The question here is at which biaxial strain in the (010) plane the in-plane stress of Hf2Ti5NbSi8 (Pmm2) reaches 2.9 GPa, within 0.3 GPa. We answer it with MACE-MPA-0 calculations in MACE. Runs can be done at -2.4, -1.2, +1.2 and +2.4 %, but not at any setting in between or beyond.

A first calculation at +1.2 % yields 1.3 GPa.

The value we have is too low, and we know that more stretching needs more tensile stress. That points us to +2.4 %. This run gives 2.7 GPa.

This lies within the tolerance, and we stop here after two runs.